Volume per atom of ZrHfO4 (P-4m2) as a function of biaxial strain in the (001) plane, and where it meets the target

At what biaxial strain in the (001) plane does the volume per atom of ZrHfO4 (P-4m2) come to 10.729 Å³, within 0.030 Å³? The runs below, done with PBEsol in Quantum ESPRESSO, answer this. I should say that runs are possible at -1.5, -0.75, 0, +0.75 and +1.5 % and at nothing in between.

I started at 0 %, which gave 10.989 Å³. Up to now the value is too high. It is known that stretching a crystal usually gives it more volume. Following that, the search moves on to -0.75 %, where the result is 10.861 Å³. A linear estimate from the last two runs gives about -1.52 %. The next run was therefore at -1.5 %, the nearest available setting, with a result of 10.735 Å³. That meets the target within the tolerance, so there was no need to go further. In all, the search used three runs.